**Finding the biaxial strain in the (0001) plane that gives BaSrTi2O6 (R3m) a chosen volume per atom**

The question is at which biaxial strain in the (0001) plane the volume per atom of BaSrTi2O6 (R3m) reaches 12.12 Å³, within 0.03 Å³. Calculations with PET-MAD-S 1.6 in UPET 0.3.1 answer it. Values can be obtained at -3, -2, -1 and 0 %, but not in between.

The search starts at −3 %. This gives 11.91 Å³. So far the value is too low. It is known that stretching a crystal usually gives it more volume. The search therefore moves to −1 %, which gives 12.30 Å³. By a linear estimate from the last two runs, the target lies at about −1.9 %. The next run is at −2 %, the closest setting. It gives 12.10 Å³. The result is close enough to the target. The search took three runs.